The mean nearest-neighbour distance of crystals that contain ruthenium and the search for a target value

The question is which of 15 crystals that contain ruthenium reaches a mean nearest-neighbour distance of 2.586 Å, to within 0.030 Å. Each candidate is calculated in turn using SevenNet-l3i5 in SevenNet 0.13.0.

For every candidate, the mean atomic mass is known beforehand, as shown below.

| candidate | structure | mean atomic mass (u) |
|---|---|---|
| SrRu2PbO6 | Imm2 | 59.30 |
| RuS2 | Pa-3 | 55.06 |
| Ru2SiGe | P4/mmm | 75.71 |
| Ti2CuRu | P4/mmm | 65.09 |
| PdRu3Si2Ge2 | Pm | 76.38 |
| SrRuO3 | C2/m | 47.34 |
| TiRuO4 | Cmmm | 35.49 |
| NbRu | P4/mmm | 96.99 |
| HfRu2MoO8 | P2/m | 50.38 |
| ScNbRu2 | Heusler | 85.00 |
| CoRu | Pm | 80.00 |
| Ir3RuO8 | Immm | 67.14 |
| Tl3RuF6 | Fm-3m | 82.82 |
| PtRu11 | Pmm2 | 108.90 |
| BaRu2PbO6 | P4_2/mcm | 64.27 |

The choice was guided by earlier results for crystals that contain ruthenium, among which those with a higher mean atomic mass mostly also have a larger mean nearest-neighbour distance.

BaRu2PbO6 is calculated first, with a result of 2.155 Å. Because this is too low, we move to a higher mean atomic mass and calculate NbRu, whose mean atomic mass is 96.99 u. This gives 2.767 Å. A straight line through the last two results suggests a mean atomic mass near 87.31 u. Of those remaining, ScNbRu2 (85.00 u) is closest, and it gives 2.763 Å. This is too high, so a crystal with a lower mean atomic mass is next: Ru2SiGe, whose mean atomic mass is 75.71 u. It gives 2.585 Å. This is within the tolerance, and the search ended after four runs with this crystal.